The aim is to find the strain along [111] under uniaxial stress at which Si (diamond) has a transverse strain of -0.385 %, to within 0.040 %. Each run uses LDA in GPAW 26.7.0. No setting other than -2, -1, +1 and +2 % is available for a run.

At -1 %, the starting point, the result is 0.194 %. The current result is too high, and a crystal that is stretched in one direction usually shrinks across it. This points to +1 % as the next setting. The run there gives -0.187 %. A straight line through the last two runs reaches the target at about +2.0 %. The nearest available setting is +2 %, which gives -0.363 %. The search ends here, after three runs. The result is within the tolerance.

For reference, the runs are tabulated below in the sequence in which they were carried out.

<table>
<tr><th>strain (%)</th><th>transverse strain (%)</th></tr>
<tr><td>-1</td><td>0.194</td></tr>
<tr><td>1</td><td>-0.187</td></tr>
<tr><td>2</td><td>-0.363</td></tr>
</table>